An elastic constant C12 of 143.0 GPa, to within 3.0 GPa, is sought among 14 crystals with the half-Heusler structure that contain platinum. One candidate at a time is calculated with PET-OMat-S in UPET 0.3.1.

The table below lists the candidates together with their formation energy, as obtained in earlier calculations.

```
candidate	formation energy (eV/atom)
LaPtSb	-1.161
MnPtP	-0.281
GaInPt	-0.480
TaGaPt	-0.583
NbGaPt	-0.591
GaCuPt	-0.129
ThPtSn	-1.071
TaAlPt	-0.689
CoCuPt	0.445
MnPtAs	-0.290
CoPtGe	-0.193
NiCuPt	0.370
YPtSn	-1.023
PtMoSi	0.066
```

For crystals with the half-Heusler structure that contain platinum, a higher elastic constant C12 has mostly been found together with a higher formation energy in earlier results, and candidates are chosen on this basis.

The search is begun with TaAlPt, for which 126.1 GPa is obtained.

Since the result is too low, a higher formation energy is required. The candidate GaInPt (−0.480 eV/atom) gives 70.7 GPa.

For GaInPt, the rule of thumb fails, as the result departs from the target. Other factors besides the formation energy must play a part, and the search proceeds. As the value lies below the target, CoCuPt is selected, having a higher formation energy of 0.445 eV/atom. It gives 142.0 GPa.

Accordingly, CoCuPt is the crystal sought, its value of 142.0 GPa meeting the target of 143.0 GPa.